**What pressure gives H4C8N (P-1) the lattice parameter b we want?**

The aim is to find the pressure that gives H4C8N (P-1) a lattice parameter b of 8.05 Å, within 0.01 Å. This is worked out with a series of calculations using rVV10 in the unnamed code. Results can be obtained for 0, 0.5, 1, 1.5 and 2 GPa and nothing in between.

We start at 0 GPa and get 8.30 Å. With the current value too high, we can use a simple physical fact. Pressure usually shortens the lattice parameters. Following this, the search moves to 1 GPa and obtains 8.13 Å. The last two runs, joined by a straight line, reach the target at roughly 1.47 GPa. So the next run is at 1.5 GPa, the nearest setting available, giving 8.08 Å. On a straight line through the last two points, the target sits at about 1.80 GPa. The closest setting available is 2 GPa, with a result of 8.05 Å. That is close enough, and the search ends.

The table below lists every run described above, in the order in which they were made.

| pressure (GPa) | b (Å) |
|---|---|
| 0 | 8.30 |
| 1 | 8.13 |
| 1.5 | 8.08 |
| 2 | 8.05 |